Screening sheets that contain indium for a desired band gap

Among 10 sheets that contain indium, one with a band gap of 1.692 eV within 0.080 eV is sought. Candidates are calculated one after the other with PBEsol using GPAW. Earlier calculations provide the mean nearest-neighbour distance for every candidate. These values are collected below.

<table>
<tr><th>candidate</th><th>mean nearest-neighbour distance (Å)</th></tr>
<tr><td>In6TeSe3S2</td><td>2.605</td></tr>
<tr><td>InI3</td><td>2.913</td></tr>
<tr><td>GaIn3Te3Se</td><td>2.678</td></tr>
<tr><td>Ga2In6Se3S5</td><td>2.472</td></tr>
<tr><td>In2BiSbTe3Se3</td><td>2.766</td></tr>
<tr><td>Ga2In6TeSe6S</td><td>2.558</td></tr>
<tr><td>InBiTe2Se</td><td>2.936</td></tr>
<tr><td>In4Te3S3</td><td>2.651</td></tr>
<tr><td>Al3GaIn2Se4S2</td><td>2.420</td></tr>
<tr><td>InBiPBr</td><td>2.805</td></tr>
</table>

Earlier results for sheets that contain indium show that those with a larger mean nearest-neighbour distance mostly have a smaller band gap. This tendency guides the choice of candidates here.

The first candidate is InBiPBr, with a band gap of 0.000 eV.

Since the result falls short of the target, the next candidate is chosen with a smaller mean nearest-neighbour distance. This is Al3GaIn2Se4S2, with a mean nearest-neighbour distance of 2.420 Å, and its calculation yields 1.995 eV.

Linear estimation from the two latest results indicates a mean nearest-neighbour distance of about 2.478 Å. Of those remaining, Ga2In6Se3S5 (2.472 Å) is the nearest, and it gives 1.880 eV.

The straight line defined by the last two results reaches the target at a mean nearest-neighbour distance of approximately 2.557 Å. The next calculation is therefore made for Ga2In6TeSe6S, whose mean nearest-neighbour distance of 2.558 Å is closest, and gives 1.624 eV.

This crystal is therefore the one that was sought, and the search ends after four runs.